Which of 15 crystals of 5 elements has a bulk modulus of 76.7 GPa, within 5.0 GPa? We calculate the bulk modulus one candidate at a time with MACE-MPA-0+D3(BJ) in MACE.

The table below gives the formation energy of each candidate, taken from earlier calculations.

| candidate | structure | formation energy (eV/atom) |
|---|---|---|
| AlGa3In2Sb5As | Cm | −0.1022 |
| Al3In3SbAs2P3 | Cm | −0.2740 |
| Y2ScCu2AgO6 | C2 | −2.4418 |
| MgGa2In2CdO8 | Pm | −1.9650 |
| Mg2Zn2SiSnO8 | Imm2 | −2.2914 |
| Ba6Na2BiAsO12 | R-3 | −2.3649 |
| BaCSIN | P2_1/m | −1.0833 |
| BaSrHfTiO6 | P4/mmm | −3.4741 |
| SiGe2PbN4O2 | P1 | −0.6637 |
| Mg2Cd6Te3Se4S | Cm | −0.6336 |
| AlGaIn2Se2S2 | Pm | −0.6309 |
| Zn3AlGa2Tl3O12 | Cm | −1.6342 |
| AlGa2In3As3P3 | P31c | −0.2367 |
| Zn3Al2GaTl3O12 | Cm | −1.7569 |
| Ga2In8As8PN | C2 | −0.1445 |

For crystals of 5 elements, earlier results indicate that the bulk modulus is mostly lower where the formation energy is higher, and the search made use of this. The search starts with Ga2In8As8PN, for which the bulk modulus is 63.0 GPa. The value falls short of the target, so the next candidate has a lower formation energy. This is Al3In3SbAs2P3, with −0.2740 eV/atom, and it gives 72.7 GPa. The search thus ends with this crystal as the one that was sought.